**Finding the share of Ge replaced by Sn that gives SiGe2C (Pmn2_1) the wanted mean nearest-neighbour distance**

Here's the question: at which share of Ge replaced by Sn does the mean nearest-neighbour distance of SiGe2C (Pmn2_1) reach 2.15 Å, to within 0.01 Å? We answer it with PET-OMat-S calculations in UPET 0.3.1. Before guessing, remember that the setting can only be 0, 37.5, 50, 87.5 and 100 %, because those are the runs we are able to do.

The first run, at 100 %, gives 2.27 Å.
Look at where we started: an end of the range, and the value was already too high. Only one direction is left, so we go to 87.5 %, which gives 2.24 Å.
If the change were linear, the target would be at about 50 %. Nearest to that is 50 %, and the run there gives 2.17 Å.
Drawing a straight line through these two points, the target falls at roughly 39 %. We go to 37.5 %, the closest setting we can use, and get 2.15 Å.
Close enough to 2.15 Å, and the search ends after four runs.